Search among antimony vacancies for a wanted defect formation energy

Calculations with rev-vdW-DF2 in VASP 6.6.1 were run one candidate at a time to find which of 10 antimony vacancies had a defect formation energy of 1.17 eV, within 0.04 eV.

Earlier calculations had given the maximum shift of a host atom for every candidate. The values were as follows.

```json
[
  {"candidate": "PtGeSb2Te5", "crystal structure": "P3m1", "defect": "Sb vacancy (site 2 of 2), cell of 35 atoms", "max. shift of a host atom (Å)": 0.20},
  {"candidate": "SnBiSbTe4", "crystal structure": "R3m", "defect": "Sb vacancy, cell of 27 atoms", "max. shift of a host atom (Å)": 0.20},
  {"candidate": "GeSb2Te3Se", "crystal structure": "R3m", "defect": "Sb vacancy (site 1 of 2), cell of 27 atoms", "max. shift of a host atom (Å)": 0.20},
  {"candidate": "GeSb2Te4", "crystal structure": "R3m", "defect": "Sb vacancy (site 2 of 2), cell of 27 atoms", "max. shift of a host atom (Å)": 0.40},
  {"candidate": "SbS", "crystal structure": "P-3m1", "defect": "Sb vacancy (site 1 of 3), cell of 35 atoms", "max. shift of a host atom (Å)": 0.32},
  {"candidate": "GeSb2S4", "crystal structure": "R3m", "defect": "Sb vacancy (site 2 of 2), cell of 27 atoms", "max. shift of a host atom (Å)": 0.37},
  {"candidate": "Sb2TeSe2", "crystal structure": "R3m", "defect": "Sb vacancy (next to 3 Se and 3 Te), cell of 34 atoms", "max. shift of a host atom (Å)": 0.12},
  {"candidate": "Bi3Sb3Se4S2", "crystal structure": "P3m1", "defect": "Sb vacancy (site 3 of 3), cell of 35 atoms", "max. shift of a host atom (Å)": 0.38},
  {"candidate": "BiSb3Te3Se3", "crystal structure": "R3m", "defect": "Sb vacancy (site 2 of 3), cell of 29 atoms", "max. shift of a host atom (Å)": 0.16},
  {"candidate": "GeSb2Te2Se2", "crystal structure": "R3m", "defect": "Sb vacancy (next to 6 Se), cell of 27 atoms", "max. shift of a host atom (Å)": 0.36}
]
```

The choice of the next candidate followed earlier results for antimony vacancies, in which a larger maximum shift of a host atom was mostly accompanied by a lower defect formation energy. We started with the Sb vacancy in Bi3Sb3Se4S2, which gave 1.06 eV. Because the last result was too low, the Sb vacancy in GeSb2Te2Se2, with a smaller maximum shift of a host atom of 0.36 Å, was calculated next and gave 1.11 eV. From the last two results, a linear estimate pointed to a maximum shift of a host atom of about 0.34 Å. Among the remaining candidates, the Sb vacancy in SbS was closest, with 0.32 Å, and its result was 1.18 eV. This was the crystal we had been looking for, and the search ended there.